# Which of the crystals of three elements has the wanted formation energy

The target is a formation energy of -0.3944 eV/atom, with a tolerance of 0.0900 eV/atom. The candidates are 13 crystals of three elements. The formation energy comes from PBEsol calculations in VASP, one crystal at a time.

Known values of mean atomic mass for the candidates:

| candidate | structure | mean atomic mass (u) |
|---|---|---|
| Cu2AgAu | Pmm2 | 107.98 |
| Ba2TeO5 | C2/c | 60.28 |
| Zr2Ti3N5 | I4/mmm | 39.61 |
| HfSnO4 | Pmn2_1 | 60.20 |
| Lu2InN3 | P-3m1 | 84.46 |
| CuSbS2 | Amm2 | 62.36 |
| AlGa3Bi4 | R3m | 134.01 |
| ZrMnNi2 | Amm2 | 65.89 |
| Ta5NbFe7 | R3m | 106.81 |
| Ga5InN6 | R3 | 45.62 |
| Sc2Pd2Pb | P4/mbm | 101.99 |
| Ta3P2C | R32 | 102.80 |
| CuSnO3 | R32 | 46.05 |

For crystals of three elements, the mean atomic mass and the formation energy mostly rise together. Earlier results show this. The choice of the next candidate follows it. Starting with Ta5NbFe7 gives -0.2270 eV/atom. This is too high. A crystal with a lower mean atomic mass is next: Sc2Pd2Pb, with 101.99 u. It gives -0.7811 eV/atom. Too low. Ta3P2C is chosen next for its higher mean atomic mass of 102.80 u. The result is -0.5731 eV/atom. This search ends with no crystal found. It used three runs. The wanted mean atomic mass is expected between 102.80 u and 106.81 u, based on the results and the search rule. The candidates not yet computed all fall outside that range. The best result is -0.2270 eV/atom, obtained for Ta5NbFe7.